Searching among sheets that contain selenium for a target effective hole mass

Among 12 sheets that contain selenium, we look for an effective hole mass of 2.72 mₑ, allowing a tolerance of 0.10 mₑ. The effective hole mass is computed with PBE in VASP 6.6.1, one candidate at a time.

Values of the band gap are already available for all candidates from earlier calculations and are summarized in the following table.

| candidate | band gap (eV) |
|---|---|
| W2Se3O | 1.3 |
| Pd2Pt2Te3Se4S | 1.3 |
| Bi3Sb3Se5S4 | 0.6 |
| Hf4Se5S3 | 0.7 |
| Mo2TeSeS2 | 1.3 |
| Sc2TeSeS | 1.1 |
| Hf2TiSeS5 | 0.4 |
| Ge8Te5Se3 | 1.0 |
| LaBiSeSO | 0.9 |
| Pd2Pt2TeSe4S3 | 1.3 |
| Sn2Se3S | 0.8 |
| Ge6Sn2Se5S3 | 1.1 |

The choice of the next candidate follows a tendency seen in earlier results for sheets that contain selenium, where a larger band gap mostly goes with a larger effective hole mass. The search begins with Sn2Se3S. Its effective hole mass is 0.36 mₑ. Since the result is too low, the next candidate should have a larger band gap. We choose W2Se3O, with 1.3 eV, and obtain 2.66 mₑ. This crystal is therefore the one that was sought, and the search ends after two runs.